We want to find the biaxial strain in the (0001) plane at which SrMg2Sb2 (P-3m1) has a minimum direct gap of 1.93 eV, allowing a tolerance of 0.03 eV. The calculations use HSE06@PBE in GPAW. The crystal structures used here had been relaxed beforehand with PBEsol. The available settings for this search are -2, -1, 0, +1 and +2 %, so the answer has to be taken from these alone.

Starting at +2 %, we obtain 1.76 eV.
The starting setting was at one end of the range, and the value it produced is too low. This leaves only settings on one side to try. We therefore continue with +1 %, which yields 1.94 eV.
The result is close enough to the target of 1.93 eV, and the search stops after two runs.
Between the runs, the interpolated setting for exactly 1.93 eV is about +1.06 %.